There are 14 crystals of space group P3m1 to choose from. We look for one with a Debye temperature of 350 K, within 20 K. The Debye temperature is calculated with PET-OMAD-S in UPET, one candidate at a time. We start from known values. The table shows the mean nearest-neighbour distance of each candidate, taken from earlier calculations.

| candidate | mean nearest-neighbour distance (Å) |
|---|---|
| Zn2Cd2TeS3 | 2.4387 |
| MgCdHgS3 | 2.4879 |
| Ga3P2N | 2.1522 |
| MgZn2Te3 | 2.6615 |
| Ta2WMoN4 | 2.1658 |
| GaB2SbAs2 | 2.1955 |
| Mg2Zn2TeS3 | 2.4204 |
| TaGaC2 | 2.0216 |
| ZrSiC2 | 1.9877 |
| Hf2TiC2N | 2.2192 |
| Ta3VC2N2 | 2.1823 |
| Cd2TeS | 2.5975 |
| HfWCN | 2.2050 |
| Al3Ga2BAs6 | 2.3565 |

Earlier results for crystals of space group P3m1 show a trend. Those with a larger mean nearest-neighbour distance mostly have a lower Debye temperature. We use this to choose the next candidate.

1. First comes Hf2TiC2N. The calculated Debye temperature is 585 K.
2. The last result is too high. We therefore try MgCdHgS3, whose mean nearest-neighbour distance of 2.4879 Å is larger. This gives 204 K.
3. A straight line through the last two results puts the target at a mean nearest-neighbour distance of about 2.3849 Å. Of the remaining candidates, Al3Ga2BAs6 comes nearest, with 2.3565 Å. It gives 354 K.

The tolerance is met. We have found the crystal we were looking for.